Out of 15 films with (110) faces, which one has an electron affinity of 4.05 eV within 0.10 eV? Candidates are calculated one at a time with r2SCAN in GPAW to answer this. Earlier calculations already give the mean nearest-neighbour distance for every candidate, as listed here:

| candidate | crystal structure | film | mean nearest-neighbour distance (Å) |
|---|---|---|---|
| TaP(110) | I4_1md | 8.3 Å | 2.47 |
| SrMgSe2(110) | P4/mmm | 8.9 Å | 2.81 |
| SrCaTe2(110) | P4/mmm | 19.4 Å | 3.23 |
| CuBr(110) | zinc blende | 8.1 Å | 2.39 |
| AlSb(110) | zinc blende | 4.4 Å | 2.61 |
| HfO2(110) | P4_2/mnm | 13.8 Å | 2.02 |
| GaAs(110) | zinc blende | 6.0 Å | 2.45 |
| RbBr(110) | rock salt | 14.9 Å | 3.40 |
| AlAs(110) | – | 14 Å, As at the surface | 2.44 |
| LiMgAs(110) | half-Heusler | 6.6 Å | 2.61 |
| NaBr(110) | rock salt | 8.4 Å | 2.87 |
| LiI(110) | rock salt | 6.4 Å | 2.92 |
| MgSnAs2(110) | I-42d | 4.3 Å | 2.52 |
| Ti2Rh2AsP(110) | – | 8 Å, P at the surface | 2.44 |
| BAs(110) | zinc blende | 15.2 Å | 2.05 |

Earlier results for films with (110) faces show that those with a larger mean nearest-neighbour distance mostly have a smaller electron affinity, which helps guide the choice of the next candidate.

1. Starting with SrMgSe2(110), the calculation gives 3.15 eV.
2. Being too low, this calls for a candidate with a mean nearest-neighbour distance that is smaller. TaP(110), at 2.47 Å, gives 3.99 eV.

This is the crystal we were looking for, so the search stops here.